I want to know at which strain along [100] under uniaxial stress the volume per atom of SiGe3O8 (C2/m) reaches 9.172 Å³, within 0.005 Å³. I answer this with rigid-ion Morse calculations in LAMMPS. The available runs cover 0, +0.75, +1.5 and +2.25 % and nothing in between.

The run at 0 % comes out at 9.139 Å³.

With the value too low, I used what is known from physics: stretching a crystal usually gives it more volume. That pointed me to +1.5 %, and the run gave 9.205 Å³.

From a straight line through the last two runs I expect the target near +0.75 %, so I go to +0.75 %, the closest available. The result is 9.171 Å³.

This result meets the target within the tolerance, and three runs were enough.